Selecting a crystal with a prescribed elastic constant C13 from crystals of space group P-3m1 that contain oxygen

The task is to identify which of 13 crystals of space group P-3m1 that contain oxygen reaches an elastic constant C13 of 64 GPa within 4 GPa. Calculations with MACE-MPA-0 in MACE treat one candidate at a time. The following table reports the formation energy of each candidate from earlier calculations.

| candidate | formation energy (eV/atom) |
|---|---|
| Ca2MgO3 | -2.942 |
| GaIn2Cu3O6 | -1.303 |
| Sr3Ti2RuO9 | -2.841 |
| Ba3ZrSn2O9 | -2.694 |
| LaYTi2O6 | -3.279 |
| YAl2InO6 | -2.885 |
| ScAl2BiO6 | -2.730 |
| AlGaHg2O4 | -1.603 |
| Sr3TiNb2O9 | -3.047 |
| Pb3SO2 | -0.835 |
| RbAg3O2 | -0.463 |
| LaScAl2O6 | -3.255 |
| AlGaCu2O4 | -1.827 |

Within crystals of space group P-3m1 that contain oxygen, earlier results link a higher formation energy to a smaller value of elastic constant C13 in most cases. The candidates are chosen accordingly.

The search starts with RbAg3O2, whose elastic constant C13 comes out as 4 GPa. Because the result is too low, AlGaCu2O4 is calculated next. Its formation energy of -1.827 eV/atom is lower, and it yields 87 GPa. The last two results, joined by a straight line, point to a formation energy of about -1.449 eV/atom. GaIn2Cu3O6, with -1.303 eV/atom, is the closest remaining candidate and gives 84 GPa. Because the result is too high, Pb3SO2 is calculated next. Its formation energy of -0.835 eV/atom is higher, and it yields 62 GPa. With this result the search for a crystal matching 64 GPa is complete.